Nitrogen-doped crystals with a chosen substitution energy

This entry searches 14 nitrogen-doped crystals for one with a substitution energy of 4.6 eV, within 0.1 eV. Each candidate is calculated in turn with SevenNet-0+D3(BJ) in SevenNet. The change in volume per atom of each candidate comes from earlier calculations and is collected in the following table.

```
candidate    crystal structure                                                             defect  change in volume (%)
La5YO9                      Cm                                          N-doped, cell of 30 atoms                  0.64
MgSiO3                    C2/m                                          N-doped, cell of 30 atoms                  1.38
ZrHf2Se4S2                  Cm                                          N-doped, cell of 27 atoms                 −0.12
ScTa2AlO8                 Imm2                                          N-doped, cell of 36 atoms                  0.67
Ba2LaRuO6                  R-3                                          N-doped, cell of 30 atoms                  0.08
Al2SiO5                   Pnma                                          N-doped, cell of 32 atoms                  1.01
Cu2PHO5                   Pnnm                                          N-doped, cell of 36 atoms                  0.40
Sr2HfTiO6                 I4/m                                          N-doped, cell of 30 atoms                  0.63
Gd2O3                     Ia-3                                          N-doped, cell of 40 atoms                  0.06
Ba3Sr3P4O16               C2/m                                          N-doped, cell of 26 atoms                  1.20
Y2O3                     P-3m1  N-doped, +1% biaxial strain in the (0001) plane, cell of 30 atoms                  0.46
Mg2ZnO3                   Immm                                          N-doped, cell of 30 atoms                  0.64
SnS2                 CdI2 type                                          N-doped, cell of 27 atoms                 −2.51
InGaZnO4                   R3m                                          N-doped, cell of 28 atoms                  0.45
```

In earlier results for nitrogen-doped crystals, the ones with a larger change in volume per atom mostly had a higher substitution energy as well. This serves as a guide for the search.

Starting with N-doped MgSiO3, the calculation gives 5.5 eV.

To bring the value down, a crystal with a smaller change in volume per atom is needed. N-doped ScTa2AlO8, with a change in volume per atom of 0.67 %, gives 5.1 eV.

The last two results, joined by a straight line, suggest a change in volume per atom of about −0.22 %. Next is therefore N-doped ZrHf2Se4S2, at −0.12 %, the nearest remaining candidate, giving 0.5 eV.

Drawing a straight line through the two latest results, the target should lie near a change in volume per atom of 0.58 %. The closest remaining candidate is N-doped Sr2HfTiO6 (0.63 %), which yields 4.9 eV.

That is too high, so the next candidate has a smaller change in volume per atom: N-doped Cu2PHO5, with 0.40 %. It gives 3.7 eV.

That is below the target. Next comes N-doped Y2O3, with a larger change in volume per atom of 0.46 %, and it gives 4.6 eV.

That is close enough to 4.6 eV, which makes this the crystal the search was after.